Target ionisation energy in sheets that contain sulfur

Which of 11 sheets that contain sulfur has an ionisation energy within 0.06 eV of 5.31 eV? Candidates are calculated one by one with PBE in PySCF 2.15.1. The calculations use geometries relaxed earlier with PBE+D3(BJ). The table lists the band gap of each candidate, taken from earlier calculations.

| candidate | form | band gap (eV) |
|---|---|---|
| Au2WS4 | single layer | 1.21 |
| MoS2 | 2 layers | 1.20 |
| WSeS | 4 layers | 0.86 |
| SnS2 | 2 layers | 1.43 |
| WMoS4 | single layer | 1.81 |
| PtS2 | 3 layers | 0.58 |
| WS2 | 5 layers | 1.03 |
| Mo2Se3S | 2 layers | 1.16 |
| HfS2 | 2 layers | 1.27 |
| In2SeS | 2 layers | 1.22 |
| Hf3SeS5 | single layer | 1.20 |

In earlier results for sheets that contain sulfur, the band gap and the ionisation energy mostly rise together: a larger band gap comes with a higher ionisation energy. This is used to select candidates.

Starting with SnS2, the result is 7.01 eV.

The value exceeds the target, so the search moves to a smaller band gap. WSeS, at 0.86 eV, gives 4.36 eV.

Fitting a straight line to the last two points gives a target band gap near 1.06 eV. WS2, with 1.03 eV, is the nearest candidate left and gives 4.93 eV.

Joining the two most recent results by a straight line indicates a band gap of about 1.14 eV. Among those left, Mo2Se3S (1.16 eV) lies nearest and gives 5.30 eV.

With this result the target of 5.31 eV is met, and the search stops after four runs.